Strain along [1-100] under uniaxial stress that gives ZrS2 (CdI2 type) the wanted refractive index at 589 nm

At which strain along [1-100] under uniaxial stress does the refractive index at 589 nm of ZrS2 (CdI2 type) come to 4.253? The answer is found by calculations with LDA in Elk. A deviation of up to 0.004 is accepted. The calculations start from structures that had already been relaxed with HSE06+D3. Calculations are restricted to the settings 0, +0.5, +1 and +1.5 %.

The starting setting is +1 %. The calculated value there is 4.223. The value is too low. One run is not enough to know which way to go. A second run at 0 % provides this. It gives 4.266.

The linear estimate through the two latest points is +0.30 %. Rounded to an available setting, this is +0.5 %. The calculation there gives 4.253. The result matches the target of 4.253 within the tolerance. No further runs are needed.